At what biaxial strain in the (0001) plane does La3ScO6 (R3) reach a density of 5.39 g/cm³, within 0.01 g/cm³? To find out, I run calculations with PET-OMAD-S+D3(BJ) in UPET. For reference, the settings that can be run are -0.8, 0, +0.8 and +1.6 %. Values in between cannot be computed directly.

The first run, at 0 %, gives 5.47 g/cm³. So far the result is too high. It is known that stretching a crystal usually lowers its density. That points to +1.6 % as the next setting, and it gives 5.39 g/cm³. This meets the target of 5.39 g/cm³ within the tolerance, which ends the search.